### Search over pressure for a chosen mean nearest-neighbour distance of RuAs2 (Pnnm)

I want the pressure that brings the mean nearest-neighbour distance of RuAs2 (Pnnm) to 2.419 Å, within 0.001 Å, and I find it through PBEsol calculations in Quantum ESPRESSO 7.5. The workflow only runs at a fixed set of settings, so I can choose among 0, 2, 4 and 6 GPa and no other values.

I start at 0 GPa, which gives 2.437 Å.

At this point the result was too high. It is known that pressure usually brings the atoms closer together, so the next run used 2 GPa and gave 2.428 Å.

A linear estimate from the last two runs puts the target near 4.0 GPa, so I run at 4 GPa, the closest setting available. It gives 2.419 Å.

The value is within the tolerance, which completes the search in three runs.

For reference, here are all the runs from this workflow in the order in which they were carried out.

| pressure (GPa) | mean nearest-neighbour distance (Å) |
|---|---|
| 0 | 2.437 |
| 2 | 2.428 |
| 4 | 2.419 |